# The lattice parameter c of Cd2HgSeS2 (P3m1) as a function of pressure

The question for Cd2HgSeS2 (P3m1) is at which pressure its lattice parameter c reaches 20.58 Å, within 0.01 Å. We answer it with SevenNet-0+D3(BJ) calculations in SevenNet 0.13.0. The calculations can only be run at the following settings: 0, 0.5, 1, 1.5 and 2 GPa.

At 0 GPa, the starting point, the result is 20.73 Å.

As pressure usually shortens the lattice parameters, and the present value is too high, the search moves towards 1 GPa. With this setting we obtain 20.63 Å.

Drawing a straight line through the last two results, we expect the target near 1.50 GPa. We run the closest available setting, 1.5 GPa, and obtain 20.58 Å.

This is within the tolerance of the target, so the search ends here.